The aim of this search is to find which of 12 crystals that contain platinum has a Young's modulus of 199 GPa, within 6 GPa. The Young's modulus is calculated with SevenNet-l3i5 in SevenNet for one candidate at a time. Earlier calculations give the formation energy for each candidate, as shown in the following table.

```
candidate           formation energy (eV/atom)
Co3Pt (Cu3Au type)                       -0.08
NiPt3Si2Ge2 (Pm)                         -0.53
Cu5AgPt2 (Cmmm)                          -0.11
MnFeNi9Pt (P4mm)                         -0.08
Hf2CuPt (P4/mmm)                         -0.59
MnCoNiPt (Pmm2)                          -0.08
MnFeCoPt (Pmmm)                          -0.16
Co2NiPtSi8 (R3m)                         -0.46
MnCo5Pt2 (I4/mmm)                        -0.07
Ti4Co5Pt (P4/mmm)                        -0.39
Al2Pt9Ge (P-3m1)                         -0.56
Mn3CoNiPt (P4mm)                         -0.19
```

Earlier results suggest a useful rule for crystals that contain platinum: where the formation energy is higher, the Young's modulus is mostly higher as well. The search followed this rule in choosing candidates. As a starting point, Mn3CoNiPt is calculated, giving a Young's modulus of 143 GPa. As this is below the target, the next candidate is Co3Pt, whose formation energy of -0.08 eV/atom is higher. Its calculation yields 258 GPa. A straight line through the last two results puts the target at a formation energy of about -0.14 eV/atom. Of the remaining candidates, MnFeCoPt comes nearest, with -0.16 eV/atom, and it gives 197 GPa. Since this lies within the tolerance, the crystal in question is the one sought, and the search stops after three runs.